At which biaxial strain in the (001) plane does the maximum zone-centre phonon frequency without LO shift of Ga3AlAs4 (P-4m2) reach 369 cm⁻¹, within 1 cm⁻¹? Calculations with PBEsol in the unnamed code are used to answer this question. Calculations are available only at the following settings: -1, 0, +1 and +2 %.

The search begins at 0 %, where the result is 376 cm⁻¹.
This is too high, and a single run does not show which way to go, so a second run is made at +1 %. It gives 369 cm⁻¹.
The result falls within the tolerance, which concludes the search.